# Tuning the lattice parameter a of SiC (zinc blende) by share of Si replaced by Sn

For SiC (zinc blende), the share of Si replaced by Sn is adjusted until the calculated lattice parameter a lies within 0.030 Å of 4.544 Å. All runs use PBEsol in GPAW. Only the settings 0, 25, 50, 75 and 100 % can be computed.

Run 1: at 75 %, result 4.855 Å. Too high. With one point the direction is undetermined, so the next run is at 25 %: 4.527 Å. The deviation from 4.544 Å is within the tolerance. The search is complete after two runs. Exact 4.544 Å: about 27.6 %, by interpolation between runs.